The target was a film height of 3.08 Å for SiGeSn2Se8 (single layer), with a tolerance of 0.01 Å, and the setting to find was the biaxial strain in its plane. All runs used LDA in CP2K. The set of settings open to calculation was 0, +1.2, +2.4 and +4.8 %, and nothing else.

Starting at +2.4 %, I got 3.02 Å. The value was below the target, but a single run gave no direction, so I tried +1.2 % as well. That gave 3.05 Å.

Drawing a straight line through the last two results put the target at roughly 0.0 %, so I ran the closest available setting, 0 %. It gave 3.08 Å. Since that was close enough to 3.08 Å, no further runs were needed.

The runs described above, in the order they were made, were as follows:

| strain (%) | height (Å) |
|---|---|
| 2.4 | 3.02 |
| 1.2 | 3.05 |
| 0 | 3.08 |